Calculations with N12-SX in VASP were used to find at which shear strain between [001] and [110] the minimum direct gap of GaAs (zinc blende) came to 1.095 eV, within 0.030 eV. At no setting other than 0, +2.25, +4.5 and +6.75 % was a run possible.

The first run, at +2.25 %, gave 1.290 eV. Because the value was too high and the direction of change was not yet known, +4.5 % was tried next, with a result of 1.178 eV. A straight line through the last two runs reached the target at about +6.2 %. The nearest available setting, +6.75 %, gave 1.049 eV. The search ended without a matching setting. Between +4.5 % and +6.75 %, which were adjacent, the results bracketed 1.095 eV without either lying within the tolerance. The nearest value, 1.049 eV, belonged to +6.75 %. A straight line through both results crossed 1.095 eV near +5.9 %.